**Finding a match for a specified entropy at 298 K among crystals of three elements**

To find a crystal among 8 crystals of three elements whose entropy at 298 K equals 13.02 J/(K·mol of atoms) within 0.60 J/(K·mol of atoms), we calculated the entropy at 298 K candidate by candidate using PET-OMAD-S in UPET. Values of the volume per atom for all candidates are available from earlier calculations and are listed below.

```
candidate     structure  volume per atom (Å³)
ScZrN2           P4/mmm                11.424
Al2GaN3            P3m1                10.790
ZrTa3C4           Pm-3m                11.291
CuBTe2            I-42d                21.303
Sc2AsP           P4/mmm                18.990
LiAlSn     half-Heusler                21.602
CaCd2P2           P-3m1                21.647
MgNiSb     half-Heusler                18.109
```

Earlier results for crystals of three elements link a larger volume per atom to a higher entropy at 298 K in most cases, and this tendency served as a guide in choosing among them. We began with MgNiSb, for which the calculation yields 31.47 J/(K·mol of atoms). As the value lies above the target, the search continued with Al2GaN3, which has a smaller volume per atom of 10.790 Å³ and gives 12.66 J/(K·mol of atoms). This candidate is accordingly the crystal in question, which brought the search to an end.